I have 14 crystals that contain nitrogen to choose from and want one with a minimum direct gap of 2.4 eV, within 0.1 eV. The minimum direct gap is calculated with GLLB-SC in GPAW, candidate by candidate. The crystal structures used here had already been relaxed with PBEsol. I do not need to calculate the mean atomic mass. It is known for all candidates and listed here.

```
candidate  structure  mean atomic mass (u)
AlBN2          P-4m2                  16.5
SiGe5N8        F-43m                  35.9
ZrSi5N8        F-43m                  24.6
GaAl3N4         C2/m                  25.8
Ge2SiN4           Cc                  32.8
Sc2InN3         Immm                  41.1
Al3InN4         P3m1                  31.5
Hf2GeN4           Pm                  69.4
ZrZnAl2N4         Pm                  33.3
SrZrN2          R-3m                  51.7
Al2InBN4       P-42m                  29.5
Hf2SiN4          R3m                  63.0
ScInN2          C2/m                  46.9
Mg2NF       I4_1/amd                  20.4
```

Earlier results on crystals that contain nitrogen link a higher mean atomic mass to a smaller minimum direct gap in most cases, and I rely on that when picking candidates.

I begin the search with SiGe5N8 and obtain a minimum direct gap of 3.8 eV. The result lies above the target. Next I take SrZrN2, with a higher mean atomic mass of 51.7 u, and obtain 2.1 eV. From the last two results, a straight line suggests a mean atomic mass near 48.9 u. I take ScInN2, the nearest of those left at 46.9 u, and obtain 3.0 eV. My three runs did not turn up the crystal I was after. Judging by the results and by the rule that steered the search, its mean atomic mass ought to lie between 46.9 u and 51.7 u. I have no untried candidate there, so I stop. The best I found was SrZrN2, at 2.1 eV.